The search is for a crystal among 9 crystals that contain phosphorus whose minimum optical phonon frequency is 98 cm⁻¹ within 4 cm⁻¹. Calculations with revPBE in GPAW are done for one candidate at a time.

The following table lists the previously calculated volume per atom of each candidate.

```
candidate  structure  volume per atom (Å³)
CaGa2P2     P6_3/mmc                 22.17
In2AsP         P-4m2                 28.43
NbP           I4_1md                 16.13
Al3As2P         Imm2                 23.01
GaAlP2          P3m1                 21.46
InBAsP           R3m                 20.27
Al2AsP         P-4m2                 22.55
MgBe2P2        P-3m1                 14.64
GaBP2           P3m1                 16.56
```

Previous results on crystals that contain phosphorus were used as a guide. For these, a larger volume per atom has mostly been accompanied by a lower minimum optical phonon frequency. The first candidate is NbP, for which a minimum optical phonon frequency of 178 cm⁻¹ is obtained. To bring the result down, Al3As2P was tried, having a larger volume per atom of 23.01 Å³. It gives 97 cm⁻¹. This is therefore the crystal that was being looked for, with the target of 98 cm⁻¹ met within tolerance.